For Ga3In2As5 (Imm2), I searched for the biaxial strain in the (001) plane that gives a band gap of 0.92 eV, within 0.02 eV. The runs used G0W0@HSE06 in VASP. The crystal structures had been relaxed beforehand with r2SCAN, a different method from the one used here. Any run would have to use one of 0, +1, +2 and +3 %.

Starting at +2 %, I got 0.75 eV. That lies below the target. A second run at 0 % was needed to find the direction. It gives 1.01 eV. A straight line through the last two runs reaches the target at about +0.7 %. The nearest available setting is +1 %, which gives 0.91 eV. That is close enough to the target of 0.92 eV, and I stopped there.